Which of 13 crystals that contain indium has a minimum direct gap of 2.443 eV, within 0.080 eV? The minimum direct gap is calculated with rSCAN in VASP, one candidate at a time. The geometries were relaxed with PBE prior to these calculations.

Each candidate with its known mean atomic mass:

```
candidate   structure  mean atomic mass (u)
YSc6InN8         C2/m                  36.6
AlGaIn2S6       P-6m2                  51.9
GaIn2P3        C222_1                  65.4
AlGa2InSe6         Cm                  75.5
InBN2             R3m                  38.4
AlGa2InS6          Cm                  47.4
AlGaIn2As4         Pm                  78.3
ScIn5N6            Cm                  58.6
GaIn3As2P2         Cm                  78.2
AlIn4AsP4        Imm2                  68.5
In2Ge2O7         C2/m                  44.3
Al2GaInO6       P-6m2                  33.5
In2AsP            R3m                  83.9
```

Within crystals that contain indium, earlier data link a higher mean atomic mass with a smaller minimum direct gap in most cases. This guides the choice, and the rule is not applied beyond crystals that contain indium.

The search begins with GaIn2P3, whose minimum direct gap comes out at 1.139 eV. The result falls short of the target. Next is Al2GaInO6, whose mean atomic mass is lower at 33.5 u, and it gives 2.420 eV. The value lies within the tolerance, so this crystal is the answer to the search.